### Worked exercise: searching crystals of space group P3m1 that contain sulfur for a given density

Exercise: search 11 crystals of space group P3m1 that contain sulfur for a density of 4.7 g/cm³. The tolerance is 0.2 g/cm³. We calculate one candidate at a time with PBE+D3(BJ) in the unnamed code. We already have the mean atomic mass for each crystal. It is shown in the table.

| candidate | mean atomic mass (u) |
|---|---|
| ZrHfSe2S2 | 82.0 |
| Ti2V2SeS7 | 41.8 |
| ZrTaTeS3 | 82.7 |
| ReWTeS3 | 99.0 |
| Ga3InTeS3 | 68.5 |
| W2TeS3 | 98.6 |
| NbWTeS3 | 83.4 |
| VSnS4 | 49.6 |
| NbRe3Se2S6 | 83.5 |
| Al6In2Te2Se3S3 | 61.2 |
| ZrSeS | 67.4 |

For crystals of space group P3m1 that contain sulfur, earlier results link the mean atomic mass to the density. A higher mean atomic mass mostly comes with a higher density. The search follows this trend. A first calculation for NbWTeS3 yields a density of 7.2 g/cm³. This is too high. So we choose a crystal with a lower mean atomic mass: Al6In2Te2Se3S3, with 61.2 u. It gives 3.9 g/cm³. From the last two points, a straight line predicts a mean atomic mass of roughly 66.6 u. The nearest remaining crystal is ZrSeS, with 67.4 u. It yields 4.8 g/cm³. The result agrees with the target 4.7 g/cm³ within the tolerance. The search ends with this crystal after three runs.